### A target density among crystals that contain nitrogen

We seek, among 9 crystals that contain nitrogen, a crystal whose density equals 5.7 g/cm³ to within 0.3 g/cm³. Each candidate is computed in turn with PBEsol in the unnamed plane-wave code. For every candidate, mean atomic mass is known in advance:

| candidate | structure | mean atomic mass (u) |
|---|---|---|
| Hf2NbCN2 | P-3m1 | 82 |
| TiVCN | P4mm | 31 |
| Sc5InN6 | P-3m1 | 35 |
| MgGa2SiN4 | I-42m | 31 |
| TiNb2CN2 | P-6m2 | 46 |
| Ge2SnN4 | P2_1/m | 46 |
| Ti2NbMoN2 | Imm2 | 52 |
| HfNb2CN2 | P-3m1 | 67 |
| TaNbN2 | Pmm2 | 75 |

For crystals that contain nitrogen, earlier results show that a higher mean atomic mass mostly goes with a higher density. This trend guides the choice of the next candidate.

First in line is TiNb2CN2, with a density of 7.2 g/cm³. A lower mean atomic mass is needed, and TiVCN (31 u) is calculated next, returning 5.7 g/cm³. This crystal is the one sought, and the search ends after two runs.